The task was to find the biaxial strain in the (001) plane at which the strain normal to the plane of ZnCdTeSe (Pmm2) reached 2.138 %, within 0.200 %. This was answered with calculations using Stillinger-Weber in LAMMPS 22 Jul 2025. Only the settings -2, -1, +1 and +2 % were accessible to the calculations.

The first run, at -1 %, gave 1.025 %. The next setting followed from physics: a crystal that is stretched in a plane usually gets thinner across it. As the value was too low, we ran -2 %, which gave 2.089 %. This met the requirement, and no further runs were made.